The target is a band gap of 3.62 eV, within 0.10 eV, among 11 crystals that contain zinc. Each candidate is calculated separately with HSE06 in VASP 6.6.1. The structures were relaxed beforehand with PBE.

The mean atomic mass of each candidate is already known:

| candidate | mean atomic mass (u) |
|---|---|
| MgZnO2 (Cmmm) | 30 |
| Zn5Cd2Te6S (R3m) | 96 |
| MgZnSi2N4 (Pc) | 25 |
| Zn3HgO4 (P3m1) | 58 |
| MgZnS2 (P-4m2) | 38 |
| ZnCdSe2 (P-4m2) | 84 |
| Zn6AlGa3O12 (Pm) | 37 |
| Mg2ZnO3 (Immm) | 27 |
| Zn2CdHgS4 (P3m1) | 72 |
| MgZn3S4 (P-43m) | 44 |
| Zn2SnO3 (Cm) | 50 |

In earlier results for crystals that contain zinc, mean atomic mass and band gap mostly move in opposite directions, a higher mean atomic mass coming with lower values of band gap. The next candidate is chosen accordingly.

1. First comes Zn2SnO3, which gives 1.50 eV.
2. Too low. Moving to a lower mean atomic mass, the next candidate is MgZnSi2N4 (25 u), which yields 4.80 eV.
3. A straight line through the last two results puts the target at a mean atomic mass of about 34 u. Of the crystals left, Zn6AlGa3O12 comes nearest (37 u), and it gives 2.75 eV.
4. A linear estimate from the last two results points to a mean atomic mass of about 32 u. The nearest remaining candidate is MgZnO2, at 30 u, which gives 3.63 eV.

This is the crystal that was looked for, and the search ends.